Steering the refractive index at 589 nm of W3MoO12 (I4mm) with the strain along [100] under uniaxial stress

This search looks for the strain along [100] under uniaxial stress that gives W3MoO12 (I4mm) a refractive index at 589 nm of 2.54, within 0.01. Each run is a calculation with HSE06 in VASP. The calculations could be run only at -2.4, -1.2, 0, +1.2 and +2.4 %.

At +1.2 %, the first calculation yields 2.50.

So far the value is too low. To learn which way to move, we also run at +2.4 %. That gives 2.55.

That counts as a match for 2.54. The search stops after two runs.

An exact 2.54 would lie at about +2.16 %, if we interpolate between the runs.